Searching among crystals of space group R-3m that contain sulfur for a prescribed band gap

The band gap is to be calculated, candidate by candidate, for 11 crystals of space group R-3m that contain sulfur until one matches 0.839 eV within 0.090 eV. All runs use PBEsol in VASP. For each candidate, the volume per atom is known from earlier calculations and is listed below.

```
candidate,volume per atom (Å³)
GaAuS2,19.8
Cd4SnSe3S2,22.0
BaPb3Se2S2,28.7
NaSbS2,22.4
Zr3TiS8,21.7
RbScS2,23.5
RbLaS2,29.7
RbYS2,26.4
ZrSiS4,17.2
RbGdS2,27.0
ErTaS2O2,15.0
```

Prior data on crystals of space group R-3m that contain sulfur link a larger volume per atom with a larger band gap in most cases. This relation directs the search.

First, Cd4SnSe3S2 is calculated, yielding 0.000 eV. Since the value lies below the target, we choose RbGdS2, a crystal with a larger volume per atom (27.0 Å³). It returns 1.806 eV. A straight line through the last two results puts the target at a volume per atom of about 24.3 Å³. Of the remaining candidates, RbScS2 comes nearest (23.5 Å³) and gives 1.612 eV. The value is too high. Next comes NaSbS2, with a smaller volume per atom of 22.4 Å³, giving 0.889 eV. After four runs, this crystal is identified as the one sought.